Task: find which of 13 crystals that contain silicon has a minimum direct gap of 5.445 eV, within 0.200 eV. The minimum direct gap is calculated for one candidate at a time with PBEsol+D3(BJ) in SIESTA 5.4.2.

Table of mean nearest-neighbour distances for all candidates, taken from earlier calculations:

| candidate | mean nearest-neighbour distance (Å) |
|---|---|
| SiO2 (P6_222) | 1.617 |
| SiC (zinc blende) | 1.885 |
| Mg2Si (antifluorite) | 2.722 |
| SiO2 (I-4m2) | 1.630 |
| MgSiN2 (P3m1) | 1.784 |
| BaAlSiH (P3m1) | 2.133 |
| SiO2 (rutile) | 1.767 |
| Si2N2O (Cmc2_1) | 1.675 |
| BaSi6N8 (Imm2) | 1.787 |
| Si3GeO8 (Cmmm) | 1.784 |
| ZnSiO3 (R-3) | 1.816 |
| SnSiO4 (Cmmm) | 1.840 |
| SrSi6N8 (Imm2) | 1.781 |

The choice of candidates follows a trend seen earlier for crystals that contain silicon. Where the mean nearest-neighbour distance is larger, the minimum direct gap is mostly smaller. The first candidate is MgSiN2. Its minimum direct gap comes out as 1.545 eV. The result is too low. SiO2 (I-4m2), with a smaller mean nearest-neighbour distance (1.630 Å), follows and gives 6.365 eV. A straight line through the two latest points meets the target near a mean nearest-neighbour distance of 1.659 Å, so Si2N2O (1.675 Å) is chosen. Result: 5.440 eV. This crystal meets the target, and no further candidates need to be checked.